### Selection among crystals of space group R3m by formation energy

The task is to find, among 12 crystals of space group R3m, one with a formation energy of -2.23 eV/atom ± 0.08 eV/atom. The candidates are calculated one after another with PBE+D3(BJ) in VASP 6.6.1. For each candidate, the table lists the volume per atom obtained in earlier calculations.

```
candidate    volume per atom (Å³)
ZrHfN2Cl2                    17.0
Tl4TeSeC2                    25.9
Mo2TeSe2S                    20.1
Mg2SbI                       34.9
YAgTeSe                      25.5
Sc2TeSeO                     19.1
TaVWMoO11                    14.9
Bi4Te3S3                     29.2
MoAsF                        16.0
SiPbAsP                      27.3
Bi2Sb2Se3S3                  25.9
NiICl                        23.8
```

For crystals of space group R3m, earlier results indicate that a larger volume per atom mostly goes with a higher formation energy. The search uses this relation.

We start with Mg2SbI, which gives -0.49 eV/atom.

The result is above the target. The next candidate should have a smaller volume per atom, and NiICl (volume per atom 23.8 Å³) gives -0.52 eV/atom.

The last value is too high. Choosing a smaller volume per atom leads to TaVWMoO11, with a volume per atom of 14.9 Å³, which gives -2.23 eV/atom.

With a result this close to -2.23 eV/atom, this crystal is the one looked for, and the search is complete.